At which biaxial strain in its plane does the film height of GeSnBi4Se8 (single layer) come to 10.49 Å, within a tolerance of 0.02 Å? To answer this, a series of PET-OMAD-S calculations was run in UPET. Calculations are available only at -1.2, 0, +1.2 and +2.4 %, so the answer can be given only in terms of these settings.

Starting at 0 %, the first run returns 10.65 Å. The value lies above the target, but one run alone cannot show which way to go, and a second run at +2.4 % therefore follows. It gives 10.32 Å. A linear estimate based on the last two runs puts the target near +1.2 %. Since the closest setting available is +1.2 %, the run is made there, with a result of 10.49 Å. No further calculation is required, as this result already lies within the tolerance.

Taken together, the runs of this section appear in the following table in chronological order.

| strain (%) | height (Å) |
|---|---|
| 0 | 10.65 |
| 2.4 | 10.32 |
| 1.2 | 10.49 |